We search 9 crystals that contain antimony for a Fermi velocity of 12.952 ×10⁵ m/s, within 0.300 ×10⁵ m/s, calculating one candidate after another with r2SCAN in GPAW. For each candidate, the mean nearest-neighbour distance is already known from earlier calculations, as listed here.

```
candidate	structure	mean nearest-neighbour distance (Å)
NiSb	zinc blende	2.45
GaSb	I-4m2	2.84
InSb	I-4m2	3.04
GaSb	CsCl type	3.10
Al2SbAs	P4/mmm	2.75
AlSb	I-4m2	2.82
TiSb	zinc blende	2.70
MgGeSb2	R-3m	2.89
MnPd2Sb	Heusler	2.80
```

We can use what is known for crystals that contain antimony. In earlier results, those with a larger mean nearest-neighbour distance mostly had a higher Fermi velocity, so that is how we pick. For TiSb, the first candidate, the Fermi velocity is 2.375 ×10⁵ m/s. Since that is too low, we choose GaSb (CsCl type), with a larger mean nearest-neighbour distance of 3.10 Å, and obtain 12.795 ×10⁵ m/s. The search stops with this crystal, since it is the one we were looking for.